# Locating the strain along [100] under uniaxial stress that yields a desired minimum direct gap for Ta2O5 (C2/c)

This section locates the strain along [100] under uniaxial stress at which the calculated minimum direct gap of Ta2O5 (C2/c) equals 7.95 eV, within 0.01 eV. All runs use CAM-B3LYP in VASP 6.6.1. Before the calculations, each crystal structure was relaxed with HSE06. Runs can be carried out only at 0, +0.75, +1.5 and +2.25 %, with no intermediate settings.

At +0.75 %, the initial calculation yields 7.97 eV. The value is too high. To learn which way to move, a second run at 0 % is made, giving 8.03 eV. That step was in the wrong direction. A run on the opposite side, at +1.5 %, yields 7.91 eV. No available setting meets the tolerance. The target 7.95 eV falls between the results for +0.75 % and +1.5 %, of which +0.75 % comes closest at 7.97 eV, and a straight line between them reaches the target near +1.00 %.